A crystal with a chosen formation energy among crystals of space group Cm

To identify which of 13 crystals of space group Cm has a formation energy of -2.593 eV/atom within 0.060 eV/atom, we calculate the candidates one at a time with PBEsol in VASP. We collect the mean nearest-neighbour distance of the candidates, taken from earlier calculations, in the following table.

\begin{tabular}{lr}
\hline
candidate & mean nearest-neighbour distance (Å) \\
\hline
MgZn3SeS3 & 2.351 \\
Cs2BrClO6 & 1.908 \\
Ga3InSb3As & 2.581 \\
GaIn2SbAs2 & 2.559 \\
AlIn5As2P4 & 2.503 \\
GaIn5N6 & 2.083 \\
AlIn2AsP2 & 2.457 \\
HfSi3Ge2C2 & 2.067 \\
Al3In3As2P4 & 2.433 \\
Fe3CoPd3 & 2.541 \\
Mn3InAuO8 & 1.920 \\
HfSi2SnO8 & 1.832 \\
Al5Ni2Cu2Ir & 2.444 \\
\hline
\end{tabular}

For crystals of space group Cm, earlier results link a larger mean nearest-neighbour distance to a higher formation energy in most cases, which directs the search.

The first candidate, Cs2BrClO6, gives -0.829 eV/atom. This is too high, so we turn to a crystal with a smaller mean nearest-neighbour distance: HfSi2SnO8, with 1.832 Å, gives -2.619 eV/atom. This crystal meets the requirement, and no further candidates need checking.